Finding a crystal with a chosen volume per atom among crystals of two elements

This section searches 12 crystals of two elements for one with a volume per atom of 15.9 Å³. A deviation of 1.0 Å³ is allowed. Each candidate is calculated separately with PBE in VASP. The table below shows the known mean atomic mass of each candidate.

```
candidate            mean atomic mass (u)
Cs4H (Pm-3m)                          107
BP (CsCl type)                         21
HfAs4 (P4/mmm)                         96
Mo3C (Cu3Au type)                      75
Li2H5 (R-3m)                            3
Bi2Te5 (R-3m)                         151
Pd4B (I-43m)                           87
AsF (wurtzite)                         47
Ni2Cl (cubic Laves)                    51
Ta2Tl (cubic Laves)                   189
PbTe (rock salt)                      167
Cu3C (Fm-3m)                           51
```

We use a trend to guide the search. For crystals of two elements, earlier results link a higher mean atomic mass to a larger volume per atom in most cases.

I started with Bi2Te5. The calculation gives 33.9 Å³.

The last result is above the target. So I looked for a lower mean atomic mass. HfAs4 has a mean atomic mass of 96 u and gives 22.9 Å³.

Since the value is too high, the search moves to a lower mean atomic mass. The next candidate is Mo3C, with 75 u. It gives 13.2 Å³.

Following a linear estimate, the target should lie at a mean atomic mass of about 81 u. No remaining crystal is closer to this than Pd4B, at 87 u. Its result is 15.4 Å³.

This crystal meets the target. No further candidates need to be checked.